Controlling the volume per atom of W4SeS7 (Cm) through the biaxial strain in the (100) plane

The question is at which biaxial strain in the (100) plane the volume per atom of W4SeS7 (Cm) reaches 17.0 Å³, within 0.1 Å³. Calculations with PET-OMat-S+D3(BJ) in UPET provide the answer. Only the settings -3.6, -2.4, -1.2 and 0 % can be examined, as the runs are restricted to these values.

The search begins at −1.2 %, where the value is 17.6 Å³. It is known that stretching a crystal usually gives it more volume. As the result so far was too high, the search continued with −2.4 %, yielding 17.3 Å³.

A linear estimate based on the two most recent runs places the target near −3.6 %, so the next calculation is made at −3.6 %, the closest available setting. It yields 17.0 Å³. That result falls within the tolerance, which brought the search to an end.